### Searching crystals that contain zinc for a chosen minimum direct gap

Let's find which of 14 crystals that contain zinc reaches a minimum direct gap of 3.3 eV, within 0.1 eV. The minimum direct gap of each candidate comes from PBE+D3(BJ) in GPAW 26.7.0, one at a time. The structures weren't relaxed again. They had been relaxed with PBE before. The table gives the mean atomic mass for each candidate, which we have already.

| candidate | structure | mean atomic mass (u) |
|---|---|---|
| ZnSiO3 | R-3 | 28.29 |
| Mg3ZnO4 | Pmmm | 25.29 |
| MgZn2CdSe4 | P-42m | 72.92 |
| Cs2CaZnBr6 | Fm-3m | 85.07 |
| Zn4Te3Se | P3m1 | 90.41 |
| Lu2ZnS4 | spinel | 77.65 |
| MgZnCdTe3 | P3m1 | 97.48 |
| Zn2CdHgTe4 | P-42m | 119.27 |
| ZnBe3O4 | Amm2 | 19.55 |
| Ba4MgZnAs4 | I222 | 93.87 |
| ZnO | wurtzite | 40.69 |
| Zn3HgS4 | P3m1 | 65.62 |
| Mg2Zn2TeSe3 | P3m1 | 67.99 |
| ZnS | P3m1 | 48.72 |

So for crystals that contain zinc, the earlier results suggest a rule: when the mean atomic mass is higher, the minimum direct gap is mostly smaller. We use that to pick candidates.

1. The first candidate is MgZnCdTe3, which gives 1.0 eV.
2. The result is below the target, so we pick a crystal with a lower mean atomic mass, namely ZnS at 48.72 u, and get 2.0 eV.
3. We're under the target, so the next candidate should have a lower mean atomic mass. ZnBe3O4 has 19.55 u, and it comes out at 3.5 eV.
4. A straight line through the last two results puts the target at a mean atomic mass of about 23.44 u. Of the crystals left, Mg3ZnO4 comes nearest with 25.29 u, and it gives 3.3 eV.

This is close enough to the target of 3.3 eV, so the search can stop with this crystal.